Finding the biaxial strain in its plane that gives ZnSn3O4 (single layer) a chosen effective hole mass

The task here is to find the biaxial strain in its plane at which the effective hole mass of ZnSn3O4 (single layer) comes to 3.284 mₑ, within 0.090 mₑ. We answer it by calculation with PBE in GPAW. A word on the structures: they were relaxed with PBEsol before the calculations reported here. Only a discrete set of settings can be examined here, namely 0, +1.5, +3 and +4.5 %.

The search starts at +1.5 %, where the calculation gives 3.521 mₑ.

That lies above the target, but from one point we cannot yet tell the direction. A second run at 0 % gives 4.085 mₑ.

The result moved away from the target, so the next run lies on the opposite side, at +3 %. It gives 3.090 mₑ.

The search ends without a setting that meets the tolerance. The neighbouring settings +1.5 % and +3 % give results on either side of 3.284 mₑ, and of these +3 % comes closest, with 3.090 mₑ. Interpolating linearly between them places the target at about +2.3 %.